Target longitudinal speed of sound: 6.500 km/s, within 0.200 km/s. Candidates: 11 crystals of space group R3m. Calculated one by one, MACE-MPA-0, MACE.

Earlier calculations give the volume per atom of each candidate. They are listed below.

| candidate | volume per atom (Å³) |
|---|---|
| YTlSeS | 28.3 |
| LaLuBiAs | 29.6 |
| ScTlTeSe | 29.4 |
| MgAlGa3CdSe8 | 23.5 |
| Hf2Ti2N3 | 12.0 |
| TiCrC | 11.0 |
| Fe2Co2Pt | 12.7 |
| ZrWSiC | 14.2 |
| NbSiC2 | 12.7 |
| CuAg3SO | 20.9 |
| HfTa2NbC4 | 11.5 |

Among crystals of space group R3m, earlier results link a larger volume per atom to a lower longitudinal speed of sound in most cases. The choice follows this. First calculation, ScTlTeSe: 3.070 km/s. This is below the target, so a crystal with a smaller volume per atom is next: Fe2Co2Pt, with 12.7 Å³. It gives 4.984 km/s. Too low a result points to a smaller volume per atom, and TiCrC, at 11.0 Å³, is calculated next, yielding 6.439 km/s. This is the one. We stop here.